Calculations with r2SCAN+rVV10 in VASP 6.6.1 were run on 11 films that contain antimony, one at a time, to find one whose electron affinity reached 4.208 eV within 0.080 eV. The calculations started from structures already relaxed with PBEsol.

The table below records the band gap of the candidates, taken from earlier calculations.

| candidate | crystal structure | film | band gap (eV) |
|---|---|---|---|
| Al3Sb2P(110) | – | 13 Å, P at the surface | 0.84 |
| Al2SbP(11-20) | R3m | 10.3 Å | 0.60 |
| LiSbTe2(11-20) | P-3m1 | 8.5 Å | 0.69 |
| K3Sb(0001) | P6_3/mmc | 21.4 Å | 0.76 |
| Sb4Te3Se3(110) | P-1 | 14.0 Å | 0.48 |
| CaMg2Sb2(0001) | P-3m1 | 22.4 Å | 1.39 |
| Ga5Sb4As(010) | Cm | 4.3 Å | 1.22 |
| Ca2SbCl(11-20) | P3m1 | 11.4 Å | 1.51 |
| AlSb(110) | zinc blende | 17.4 Å | 0.83 |
| AlIn2Sb2As(11-20) | P3m1 | 4.4 Å | 1.62 |
| In2SbAs(110) | – | 9 Å, As at the surface | 0.89 |

Previous results for films that contain antimony had shown that the electron affinity was mostly smaller where the band gap was larger. This was used to pick candidates. Run 1 was on Al2SbP(11-20). The electron affinity came to 4.595 eV. Since the value was too high, the next candidate needed a larger band gap. K3Sb(0001), at 0.76 eV, was run and gave 1.670 eV. Linear estimate from the last two results: target at a band gap of about 0.62 eV. Closest remaining candidate was LiSbTe2(11-20) (0.69 eV). Result: 4.134 eV. That matched the target of 4.208 eV within the tolerance, and the search among crystals stopped here.